This section searches for the strain along [001] under uniaxial stress that brings the transverse strain of Al3Fe5 (Cmmm) to −0.340 %, within 0.040 %. All runs use PBEsol in VASP. Only the settings -1.5, -0.75, +0.75 and +1.5 % are open to us for calculations.

The first run, at −0.75 %, gives 0.189 %. So far the result is too high. We know that a crystal that is stretched in one direction usually shrinks across it. This points to +0.75 %, which yields −0.178 %. A straight line through the last two runs reaches the target at about +1.41 %. The nearest available setting is +1.5 %, which gives −0.347 %. The search stops here, with three runs in total, because this value matches −0.340 % closely enough.